Out of 13 films that contain magnesium, we want the one with an ionisation energy of 5.959 eV, give or take 0.090 eV. Each candidate gets its own LDA run in GPAW. We didn't relax the structures in this step. They'd been relaxed with r2SCAN before. Earlier calculations gave the band gap for every candidate. The table lists them.

\begin{tabular}{lrrr}
\hline
candidate & crystal structure & film & band gap (eV) \\
\hline
Mg2Si(111) & antifluorite & 11.0 Å & 0.5 \\
Mg5ZnO6(010) & Cmmm & 12.7 Å & 2.4 \\
MgZn2Te3(11-20) & P3m1 & 4.4 Å & 2.4 \\
MgCd2Te2Se(11-20) & P3m1 & 8.9 Å & 1.6 \\
MgGeO2(001) & Pnma & 5.0 Å & 2.9 \\
MgBe2As2(11-20) & P-3m1 & 15.1 Å & 0.8 \\
MgBeSe2(11-20) & P3m1 & 11.6 Å & 2.8 \\
MgSiO3(001) & C2/c & 4.9 Å & 3.4 \\
MgScGa(110) & half-Heusler & 9.0 Å & 0.2 \\
MgO(11-20) & wurtzite & 6.6 Å & 3.0 \\
Mg2SeS(100) & Pmmn & 3.8 Å & 1.8 \\
MgZn2CdS4(010) & Cm & 3.9 Å & 3.0 \\
MgPbTeSe(11-20) & R3m & 8.5 Å & 1.5 \\
\hline
\end{tabular}

In films that contain magnesium, earlier results link the two. A larger band gap mostly means a higher ionisation energy. We let that steer the choice. Start with MgPbTeSe(11-20). It comes out at 5.283 eV. Below target. Next is Mg5ZnO6(010), whose band gap is larger, at 2.4 eV. We get 4.703 eV. The result for Mg5ZnO6(010) moved away from the target. That goes against the rule of thumb. So the band gap isn't all that counts. We keep going. With the result too low, MgSiO3(001) is chosen next for its larger band gap of 3.4 eV. It gives 6.051 eV. The value is too high, so we move to a smaller band gap. We take MgO(11-20) (3.0 eV) and get 6.006 eV. That matches 5.959 eV. This is the one. It took four runs.